At which strain along [100] under uniaxial stress does the density of TiS3 (P2_1/m) reach 3.53 g/cm³, within 0.01 g/cm³? Calculations with LDA in VASP answer this. Runs can be made at -2.4, -1.2, 0, +1.2 and +2.4 % only.

At 0 %, the first result is 3.47 g/cm³. The last result was too low. In general, stretching a crystal usually lowers its density. This led to -1.2 % as the next setting, with a result of 3.50 g/cm³.

A linear estimate from the last two runs puts the target near -2.4 %. The closest setting is -2.4 %, which gives 3.54 g/cm³. The value is within the tolerance of the target, so the search stopped.

The table below lists all runs described above, in the order in which they were made.

| strain (%) | density (g/cm³) |
|---|---|
| 0 | 3.47 |
| -1.2 | 3.50 |
| -2.4 | 3.54 |